Among 12 films with (11-20) faces, the one with an electron affinity of 3.249 eV is to be found, to within 0.060 eV. The candidates are calculated one at a time in GPAW 26.7.0 with HSE06@PBE. A different method, PBEsol, had been used to relax the crystal structures before these calculations were made.

From earlier calculations, the band gap is already available for every candidate. These values are shown below.

| candidate | crystal structure | film | band gap (eV) |
|---|---|---|---|
| MgBeO2(11-20) | P3m1 | 13.5 Å | 5.00 |
| InAlSb2(11-20) | P3m1 | 8.9 Å | 1.50 |
| Al2O3(11-20) | R3m | 7.5 Å | 4.97 |
| Mg5Zn5Te4Se6(11-20) | – | 10 Å, Te at the surface | 3.15 |
| CdHgS2(11-20) | P3m1 | 6.2 Å | 2.54 |
| B2PN(11-20) | R3m | 8.7 Å | 1.11 |
| AlBBiAs(11-20) | R3m | 7.9 Å | 1.00 |
| AlB3N4(11-20) | P3m1 | 6.7 Å | 3.50 |
| BaTaSbO6(11-20) | P312 | 5.4 Å | 4.41 |
| MgCdSe2(11-20) | R-3m | 7.9 Å | 1.39 |
| CdZnS2(11-20) | – | 8 Å, S at the surface | 3.21 |
| CdPbS2(11-20) | R-3m | 8.0 Å | 2.02 |

The choice of candidates can be guided by earlier results for films with (11-20) faces. In those, the electron affinity was mostly smaller when the band gap was larger.

First, MgCdSe2(11-20) is calculated, and a value of 4.187 eV is found. The value is too high. The next candidate is therefore CdZnS2(11-20), whose band gap of 3.21 eV is larger, and 3.658 eV is found for it. A straight line through the last two results puts the target at a band gap of about 4.62 eV. Of the remaining candidates, BaTaSbO6(11-20) comes nearest, with 4.41 eV, and gives 3.272 eV. The target, 3.249 eV, is met within the tolerance, so the search ends with this crystal after three runs.